The goal is a minimum direct gap of 1.32 eV, with a tolerance of 0.08 eV. We go through 12 crystals of space group R-3m one at a time and calculate the minimum direct gap with WC in GPAW. A relaxation with PBE precedes these calculations and supplies the crystal structures. The table below lists the known mean atomic mass for every candidate.

| candidate | mean atomic mass (u) |
|---|---|
| MgZnO2 | 30 |
| Hf5GeN8 | 77 |
| Pb2SeS | 131 |
| YInN2 | 58 |
| NaLiAs2F12 | 25 |
| K4HgP2 | 60 |
| KBiTe2 | 126 |
| ZrSn3S8 | 59 |
| KSbS2 | 56 |
| ScAlN2 | 25 |
| K4ZnP2 | 41 |
| K4CdP2 | 47 |

For crystals of space group R-3m, earlier results indicate that the mean atomic mass and the minimum direct gap mostly move in opposite directions. The search therefore picks candidates by their mean atomic mass.

The search begins with MgZnO2. Its minimum direct gap comes out at 2.67 eV. Too high, so we turn to K4HgP2, whose mean atomic mass of 60 u is higher. It gives 0.96 eV. From a straight line through the two latest points, the target lies at a mean atomic mass of about 54 u. Among the rest, KSbS2 with 56 u is closest. It returns 1.33 eV. That identifies the crystal in question, which ends the search after three runs.